**A target maximum zone-centre phonon frequency without LO shift among crystals of three elements**

Using PET-OMAD-S in UPET, we calculate the maximum zone-centre phonon frequency without LO shift of 12 crystals of three elements one at a time until one comes to 292.07 cm⁻¹, within 10.00 cm⁻¹. From earlier calculations, the mean nearest-neighbour distance of each candidate is already known, and the table below lists these values.

```
candidate           mean nearest-neighbour distance (Å)
Pt2SiGe (Pmn2_1)                                 2.4591
NiPtSi2 (Pmc2_1)                                 2.3231
NbWSe4 (Cmmm)                                    2.4998
Bi2SeO2 (I4/mmm)                                 2.5032
YTaS2 (R-3m)                                     2.5631
GeSeS (I2_12_12_1)                               2.2840
Ca2AgPd2 (Immm)                                  2.7657
ScNbGa2 (Pmm2)                                   2.8011
Hf4CN3 (C2/c)                                    2.2452
ZnBeS2 (P3m1)                                    2.1551
ScTi6W (P-6m2)                                   2.8488
GaCu6Pb (Pmm2)                                   2.5381
```

Previous results for crystals of three elements point to a simple trend, in which those with a larger mean nearest-neighbour distance mostly have a lower maximum zone-centre phonon frequency without LO shift. The choice of candidates follows this trend. Our first choice is Hf4CN3. Its maximum zone-centre phonon frequency without LO shift is 646.35 cm⁻¹. The value is too high. ScTi6W has a larger mean nearest-neighbour distance, namely 2.8488 Å, so it comes next, giving 285.31 cm⁻¹. With this result inside the tolerance, the search has found its crystal after two runs.